### A screen of crystals of two elements by elastic constant C12

The runs below search 12 crystals of two elements for one whose elastic constant C12 is 85 GPa, allowing 4 GPa either way. Each run covers one candidate and uses optB88-vdW in CP2K 2026.2. The table below lists the volume per atom of each candidate, taken from earlier calculations.

```
candidate,volume per atom (Å³)
TiB (rock salt),11.661
RuSe2 (Pa-3),18.490
PtS2 (CdI2 type),18.800
YAg (CsCl type),23.996
TiZn3 (Cu3Au type),15.205
LaAg (CsCl type),28.304
TiC (zinc blende),13.213
YIn (CsCl type),26.566
SiO2 (CdI2 type),9.256
ZnNi (CsCl type),12.127
YAl (CsCl type),23.457
TaSi (rock salt),17.173
```

Within crystals of two elements, previous results show an opposite trend between the two properties: as the volume per atom increases, the elastic constant C12 mostly decreases. The next candidate is chosen with this in mind. The search begins with YAg, which gives 56 GPa. That is below the target. The next candidate therefore has a smaller volume per atom: PtS2, at 18.800 Å³, which gives 60 GPa. To bring the result up, the search picks a crystal with a smaller volume per atom: TiZn3 (15.205 Å³). It gives 84 GPa. It matches the target of 85 GPa, so the search ends here.